**Finding the biaxial strain in the (001) plane that gives GaSb (zinc blende) a chosen in-plane stress**

Our task is to find the biaxial strain in the (001) plane for which the in-plane stress of GaSb (zinc blende) comes to 0.62 GPa, allowing a deviation of 0.20 GPa. The calculations are done with PET-MAD-S 1.6 in UPET 0.3.1. The available settings are -2, -1, +1 and +2 %. Any answer therefore has to be one of these values.

At -2 %, the starting point, the calculation yields -1.60 GPa. The result so far is too low. Since more stretching needs more tensile stress, the next setting should lie on the side that corrects this, so we ran -1 %, which gave -0.76 GPa.

Drawing a straight line through the last two results, we expect the target near +0.6 %. We take the closest setting we can, +1 %, and get 0.75 GPa. This meets the target within the tolerance, and the search stops here. All together, three runs were made.